# Selecting from crystals that contain sodium by maximum zone-centre phonon frequency without LO shift

Among 11 crystals that contain sodium, we want one with a maximum zone-centre phonon frequency without LO shift of 179.9 cm⁻¹, give or take 10.0 cm⁻¹. The calculations use PET-MAD-S 1.6 in UPET 0.3.1 and treat one candidate per run.

The following table gives the volume per atom for each candidate, as obtained in earlier calculations.

```
candidate     structure  volume per atom (Å³)
Na2In2S3           C2/m                24.588
Ba6NaSc           P-6m2                51.982
NaY2CuS4           Cmcm                21.688
Na6ZnGa2           R-3m                26.172
NaInTe2          I4/mcm                31.370
NaBeAs     half-Heusler                16.416
NaCd3        Cu3Au type                22.720
NaAlAg3          P6/mmm                19.283
NaAsF4             Cmmm                14.069
Na2TiWO6         P4/mmm                11.509
RbNaMg2F6        P4/mmm                12.527
```

Among crystals that contain sodium, a larger volume per atom has mostly gone with a lower maximum zone-centre phonon frequency without LO shift in earlier results, and the search uses this to choose the next candidate.

First up is NaAsF4, with a result of 460.0 cm⁻¹.

That is too high, so the next candidate has a larger volume per atom: NaInTe2, with 31.370 Å³. It gives 188.6 cm⁻¹.

We have found a match in NaInTe2, at 188.6 cm⁻¹, after two runs.